A mean nearest-neighbour distance of 2.045 Å, within 0.002 Å, was sought for AlBP2 (R3m) by varying the thickness of a film with (11-20) faces. All runs were performed with PBEsol in GPAW 26.7.0. Calculations can be performed only at the following settings: 3.5, 5.3, 7 and 8.8 Å.

At 3.5 Å, the first calculation yielded 1.982 Å. With the first run placed at the end of the range and its value found to be too low, the settings on one side were excluded. The calculation at 5.3 Å followed and gave 2.008 Å.

The direction proved correct but the step too small, and a further run at 7 Å gave 2.040 Å. Continuing in the same direction, a run was made at 8.8 Å, which yielded 2.044 Å. With this, the target was reached to within the tolerance after four runs in total.